The target is a volume per atom of 36.25 Å³ for Rb5Ca2As3 (I4/mmm), within 0.10 Å³. The corresponding share of Rb replaced by Cs is located by a sequence of AM05 calculations in SIESTA. The set of settings at which runs are possible is limited to 0, 20, 60, 80 and 100 %.

The initial run is made at 100 % and yields 38.64 Å³. The search began at an extreme of the available settings. The value obtained there was too high, which leaves only settings on one side. Of these, 60 % is taken next and gives 37.93 Å³. The last step went in the right direction but not far enough. The next run, at 20 %, further along, gives 36.68 Å³. A straight line through the last two runs reaches the target at about 6 %. The nearest available setting, 0 %, gives 36.23 Å³. The result is within the tolerance, so the search is complete after four runs.